**Volume per atom of HgO (rock salt) as a function of pressure**

At which pressure does the volume per atom of HgO (rock salt) come to 13.277 Å³, within 0.070 Å³? Calculations with AM05, performed in Quantum ESPRESSO 7.5, are used to answer this. Only the following settings can be evaluated: 0, 4, 8, 12 and 16 GPa.

A first calculation at 0 GPa yields 14.303 Å³.
The value so far is too high. Since pressure lowers the volume per atom, the next run uses 8 GPa, which gives 13.546 Å³.
A straight line through the last two runs reaches the target at about 10.8 GPa. The nearest available setting is 12 GPa, which gives 13.244 Å³.
This satisfies the tolerance, and the search is concluded.